Searching crystals of space group P3m1 for a target density

Among 12 crystals of space group P3m1, the workflow searches for one with a density of 5.09 g/cm³ within 0.10 g/cm³. The density is obtained from rev-vdW-DF2 calculations in VASP 6.6.1, one candidate at a time.

Each candidate's mean atomic mass is already known. The table below lists these values.

| candidate | mean atomic mass (u) |
|---|---|
| GeSn3C2 | 75 |
| TiReTeSeS2 | 84 |
| HfVPtSe6 | 100 |
| Zn3SiSe | 61 |
| Si4GePb2C5 | 55 |
| TiSn2SeS5 | 58 |
| Ti4Te6SeS | 89 |
| GaB2PN2 | 25 |
| AlBCO | 16 |
| Mo3Se5S | 79 |
| Hf4Te2SeS5 | 101 |
| Sn2SbAsTe5 | 119 |

In earlier results for crystals of space group P3m1, the density mostly rises with the mean atomic mass, so that a higher mean atomic mass goes with a higher density. The candidates are chosen accordingly.

The search begins with TiSn2SeS5, which gives 4.36 g/cm³. The last result falls short of the target, so GeSn3C2 is calculated next, with a higher mean atomic mass of 75 u. It gives 6.26 g/cm³. From the last two points, a straight line predicts a mean atomic mass of roughly 65 u. The nearest remaining crystal is Zn3SiSe, with 61 u. It yields 5.09 g/cm³. With this result inside the tolerance, the crystal is identified, and the workflow stops after three runs.